Locating a wanted formation energy among crystals of four elements

Among 9 crystals of four elements, the search looks for a formation energy of −1.559 eV/atom, within 0.100 eV/atom. Each candidate receives its own calculation with PBEsol in VASP 6.6.1.

The table below gives the known mean atomic mass for all candidates.

<table>
<tr><th>candidate</th><th>mean atomic mass (u)</th></tr>
<tr><td>KSc2AgS4 (P2/m)</td><td>45.6</td></tr>
<tr><td>ZrTiN2O (Cm)</td><td>36.6</td></tr>
<tr><td>ZrHfNb2N4 (Cmmm)</td><td>63.9</td></tr>
<tr><td>Li2YSbTe4 (P2/m)</td><td>91.9</td></tr>
<tr><td>ZrHfNb2O8 (C222)</td><td>48.6</td></tr>
<tr><td>LuScAl4O8 (C2/m)</td><td>32.6</td></tr>
<tr><td>ZnPbSbP (I2_12_12_1)</td><td>106.3</td></tr>
<tr><td>MgZnIn4O8 (F-43m)</td><td>48.4</td></tr>
<tr><td>CoNi3Cu2Sn6 (P-3m1)</td><td>89.5</td></tr>
</table>

In earlier results for crystals of four elements, the formation energy is mostly higher when the mean atomic mass is higher. The candidates are chosen with this in mind.

The first result, for LuScAl4O8, is −2.948 eV/atom. Too low. A candidate with a higher mean atomic mass follows, namely ZrHfNb2N4 at 63.9 u, and yields −1.592 eV/atom. The result for ZrHfNb2N4, −1.592 eV/atom, matches the target of −1.559 eV/atom, and the search stops after two runs.